## Finding the biaxial strain in the (001) plane that gives TaAlO4 (I-4m2) a set volume per atom

This section looks at the volume per atom of TaAlO4 (I-4m2). We look for the biaxial strain in the (001) plane where it equals 11.20 Å³, within 0.01 Å³. All runs use PET-MAD-S 1.6 in UPET. The runs are limited to -3, -2, -1 and 0 %.

At 0 %, the first run gives 11.38 Å³. It is known that stretching a crystal usually gives it more volume. The current value is too high, so the next setting was -1 %. This run gave 11.29 Å³. From the last two runs, a straight line puts the target near -2.0 %. We use -2 %, which is nearest. This gives 11.20 Å³. This result is within the tolerance. The search took three runs in total.